### On the dependence of the lattice parameter c of Ba2S3 (I4_1md) on share of Ba replaced by Sr

At which share of Ba replaced by Sr does the lattice parameter c of Ba2S3 (I4_1md) reach 15.3733 Å, within 0.0300 Å? Calculations with PET-OMat-S+D3(BJ) in UPET are used to answer this. Calculations are available at 0, 25, 50, 75 and 100 % and at no other settings.

The search opens with a run at 100 %, which gives 15.1551 Å.

Too low a value from the first run, made at the end of the available range, leaves only one direction open. The next run therefore uses 50 % and gives 15.4502 Å.

The runs at 50 % and 100 % fall on either side of the target. Accordingly, the next run is placed at 75 %, and it yields 15.3645 Å.

With this result inside the tolerance, the search stops here, having taken three runs.

Exactly 15.3733 Å would, by interpolation, correspond to roughly 72.4 %.